Worked example: which of the crystals that contain selenium has the wanted minimum direct gap

Exercise: search 11 crystals that contain selenium for a minimum direct gap of 1.755 eV. The tolerance is 0.060 eV. We calculate one candidate at a time with HSE06+D3(BJ) in VASP. The crystal structures were relaxed beforehand with PBE+D3(BJ).

The following table lists the mean atomic mass of each candidate, which is known beforehand.

| candidate | structure | mean atomic mass (u) |
|---|---|---|
| GaSe | P6_3/mmc | 74.35 |
| InSe | C2/m | 96.90 |
| Bi2TeSeS | R3m | 131.32 |
| Na4SrSe2F2 | P4/mmm | 41.72 |
| Sb4Te3Se3 | Cm | 110.68 |
| GeAsSe | Pnna | 75.51 |
| BiSbTe2Se | P2_1/m | 132.98 |
| Sb4Se3S3 | Pm | 82.01 |
| As2Se3 | R-3m | 77.35 |
| Cd3SeS2 | P-3m1 | 80.05 |
| Hg3SeS2 | C2 | 124.14 |

For crystals that contain selenium, earlier results link the mean atomic mass to the minimum direct gap. A higher mean atomic mass mostly comes with a smaller minimum direct gap. The search follows this trend. The first candidate is Bi2TeSeS. Its minimum direct gap comes out as 0.537 eV. That value is too low. A lower mean atomic mass should help, so we try Sb4Se3S3 (82.01 u). The result is 1.530 eV. We draw a straight line through the last two results. It reaches the target near a mean atomic mass of 70.84 u. The closest candidate left is GaSe (74.35 u), which gives 1.718 eV. This is within the tolerance. So this crystal is the one we were looking for.